## Screening crystals of three elements by minimum direct gap

Goal: among 12 crystals of three elements, one with a minimum direct gap of 3.305 eV, within 0.200 eV. Candidates run one by one with TPSS in VASP 6.6.1. The input structures are PBEsol relaxed structures. The candidates, with mean atomic mass as already known:

| candidate | mean atomic mass (u) |
|---|---|
| ScTaO4 (Pc) | 48.3 |
| CaZn2P2 (P-3m1) | 46.6 |
| Mg3CdO4 (Pm-3m) | 31.2 |
| Si4GeC5 (P3m1) | 24.5 |
| ZrTiO4 (Pmma) | 33.8 |
| Ag5SbS4 (Cmc2_1) | 78.9 |
| SrSO3 (P2_1/m) | 33.5 |
| YbPbS2 (R-3m) | 111.1 |
| Ge2SnO6 (C222) | 40.0 |
| Ag5BiS4 (Cmc2_1) | 87.7 |
| Si3Pb3N8 (R3) | 58.4 |
| NaClO3 (P2_1/m) | 21.3 |

The choice is guided by earlier results for crystals of three elements: where the mean atomic mass is higher, the minimum direct gap is mostly smaller. Start with YbPbS2. Its minimum direct gap is 1.667 eV. That is too low, so the next candidate has a lower mean atomic mass: Ag5SbS4, with 78.9 u. It gives 0.738 eV. Against the rule of thumb, Ag5SbS4 lies further from the target. Mean atomic mass is not the whole story. Continuing. Since the value is too low, SrSO3 is tried next because of its lower mean atomic mass of 33.5 u. Its result is 4.623 eV. The last two results, joined by a straight line, reach the target at a mean atomic mass of approximately 48.9 u. The next candidate is therefore ScTaO4 (48.3 u), giving 3.189 eV. This is the crystal sought, found after four runs.